The aim was to find the biaxial strain in the (110) plane that brings the in-plane stress of BaCaNb2O6 (P4/mmm) to 3.620 GPa, within a tolerance of 0.400 GPa, on the basis of PET-OMat-S calculations carried out in UPET. Runs can be carried out only at -1.5, -0.75, +0.75 and +1.5 %, with no intermediate settings.

A first calculation at −1.5 % gives a value of −4.336 GPa. With the current value too low, the choice of the next setting follows from the fact that more stretching needs more tensile stress. Accordingly, +0.75 % is calculated next and yields 1.906 GPa. A straight line through the last two runs reaches the target at about +1.37 %. The nearest available setting is +1.5 %, which gives 3.748 GPa. Since this is within the tolerance, the search is complete after three runs.